The question is which of 11 films with (11-20) faces has an electron affinity of 1.95 eV, within 0.09 eV. The electron affinity is calculated with r2SCAN in VASP 6.6.1, one candidate at a time. The structures used here were relaxed beforehand with PBE.

Below is the band gap of each candidate, taken from earlier calculations.

| candidate | crystal structure | film | band gap (eV) |
|---|---|---|---|
| La2Se2S(11-20) | P-6m2 | 4.6 Å | 1.473 |
| Ge2SnTeSe2(11-20) | P3m1 | 6.2 Å | 0.779 |
| Al2InSb2As(11-20) | P3m1 | 8.7 Å | 1.125 |
| NaLaSeO(11-20) | R3m | 8.0 Å | 2.863 |
| LiAlO2(11-20) | R-3m | 8.5 Å | 4.189 |
| Sr2H3I(11-20) | P-3m1 | 6.4 Å | 3.180 |
| Al2Ga3P5(11-20) | R3m | 7.8 Å | 1.630 |
| In2AsP(11-20) | R3m | 8.6 Å | 1.302 |
| ZnS(11-20) | R3m | 7.7 Å | 3.090 |
| Ga2AsN(11-20) | P3m1 | 5.4 Å | 0.741 |
| Mg2SeS(11-20) | R3m | 10.3 Å | 3.385 |

Earlier results for films with (11-20) faces show that those with a larger band gap mostly have a smaller electron affinity. I used this to choose the candidates.

I started with In2AsP(11-20). Its electron affinity comes out as 4.01 eV. The value is too high, so a larger band gap is needed. Mg2SeS(11-20), at 3.385 eV, gives 3.02 eV. Too high. I moved to a larger band gap with LiAlO2(11-20) (4.189 eV), which gives 1.98 eV. That meets the target of 1.95 eV, and the search stops after three runs.